Searching among crystals that contain oxygen for a prescribed density

Among 9 crystals that contain oxygen, the aim is a density of 6.409 g/cm³ (tolerance 0.200 g/cm³). Candidates are calculated one by one using r2SCAN in the unnamed code.

For all candidates, the mean atomic mass is available beforehand:

```
candidate     structure  mean atomic mass (u)
ZnSnO2             C2/m                 54.02
Ti3Pb2O8           C2/m                 52.77
SrZr2PbO6          Pmm2                 57.33
PdPt3TeO3            Pm                108.41
TaVO5              Cmmm                 44.56
SrCa4O5            C2/m                 32.79
SnO2              I-42d                 50.24
La3Lu3Ga2O10       Fmm2                 68.95
Y2CdSiO6            R-3                 41.43
```

The choice of the next candidate follows a trend seen in earlier results for crystals that contain oxygen: a higher mean atomic mass mostly accompanies a higher density.

1. The first candidate is TaVO5, with a density of 4.329 g/cm³.
2. The result falls short of the target. We turn to La3Lu3Ga2O10, whose mean atomic mass is higher at 68.95 u, and obtain 8.131 g/cm³.
3. Linear estimation gives a mean atomic mass of about 57.90 u for the target. Among the candidates left, SrZr2PbO6 lies nearest at 57.33 u, and its result is 6.565 g/cm³.

After three runs, this crystal is identified as the one sought.